Our aim was to tune the biaxial strain in the (100) plane until the mean nearest-neighbour distance of Co5Ir3 (Fmm2) came within 0.003 Å of 2.518 Å. All runs were done in SevenNet 0.13.0 with SevenNet-0. The calculations could be done at -3.6, -2.4, -1.2 and 0 % only.

We started at 0 % and got 2.524 Å. Our current value is too high. From physics we expect that stretching a crystal usually moves its atoms apart. Following that, we chose −2.4 %, and it gave 2.494 Å. With the target between the values at −2.4 % and 0 %, the obvious next step is −1.2 %, which lies in between: 2.507 Å. The target of 2.518 Å lies between the results for −1.2 % and 0 %, which are neighbouring settings, but neither result is within the tolerance. The closest one is 0 % with 2.524 Å. A straight line between the two results would reach the target at about −0.4 %.